Runs with PBEsol in GPAW are used to find the thickness of a film with (100) faces at which TaP2 (C2/m) reaches a work function of 3.88 eV. A deviation of up to 0.01 eV is accepted. Calculations are available only at 3.9, 7.7, 11.6 and 15.4 Å.

At 7.7 Å, the first run gives 3.92 eV.
This is above the target. A second point is needed to see the trend. At 11.6 Å the value is 3.88 eV.
This value is close enough to the target. The search is complete.